We search 11 crystals of space group I4/m for one with a density of 2.980 g/cm³ to within 0.200 g/cm³, computing each candidate in turn with PET-OMat-S in UPET. The following table gives the known mean atomic mass of every candidate.

```
candidate,mean atomic mass (u)
Ba2WPbO6,76.17
Li4NbO4,20.52
CoNi4Si10,38.30
ZrTiPb2O6,64.95
Cu4Pd,72.12
Ca2LiRuO6,28.42
CoAu4,169.36
Sr2TiMoO6,41.51
Sr2NiIrO6,52.21
Sb4N5,61.90
Ba2CuMoSe6,90.80
```

Earlier results for crystals of space group I4/m show that a higher mean atomic mass mostly goes with a higher density, which guides the choice of candidates.

1. First, Cu4Pd is calculated, yielding 9.517 g/cm³.
2. The result exceeds the target. We turn to Ca2LiRuO6, whose mean atomic mass is lower at 28.42 u, and obtain 4.158 g/cm³.
3. Since the value lies above the target, we choose Li4NbO4, a crystal with a lower mean atomic mass (20.52 u). It returns 3.097 g/cm³.

No further candidates need to be examined, since this crystal meets the tolerance.